### Looking through crystals of space group Pm-3m for a set value of transverse speed of sound

Runs with PET-OMAD-S in UPET 0.3.1 are made on 15 crystals of space group Pm-3m, one candidate at a time, to find one with a transverse speed of sound of 1.2 km/s to within 0.1 km/s.

Values of volume per atom already calculated for the candidates:

| candidate | volume per atom (Å³) |
|---|---|
| Rb3KI4 | 47.268 |
| Na4HF3 | 12.752 |
| SrCa3Se4 | 26.476 |
| Ba3MgS4 | 29.266 |
| CsK3H4 | 24.752 |
| Pb4TeS3 | 28.040 |
| La4AsP3 | 27.523 |
| Y3PbS4 | 21.688 |
| Rb3AgCl4 | 30.904 |
| Hf3TiN4 | 10.903 |
| ScPb3Se4 | 26.416 |
| Mg4Se3S | 19.526 |
| Lu3InC | 21.063 |
| Ta4C3N | 10.822 |
| Ba4SeS3 | 32.790 |

Earlier results for crystals of space group Pm-3m show that those with a larger volume per atom mostly have a lower transverse speed of sound, which guides the choice here.

The calculation for La4AsP3, the first candidate, gives 1.8 km/s.

Too high. Moving to a larger volume per atom, we try Ba4SeS3 (32.790 Å³), which gives 2.3 km/s.

The rule of thumb fails for Ba4SeS3, whose result is further off than before. So more than volume per atom is at work here. Carrying on. Since that is too high, Rb3KI4 is run next for its larger volume per atom (47.268 Å³). It gives 1.2 km/s.

This is the crystal we were looking for, so the search stops here.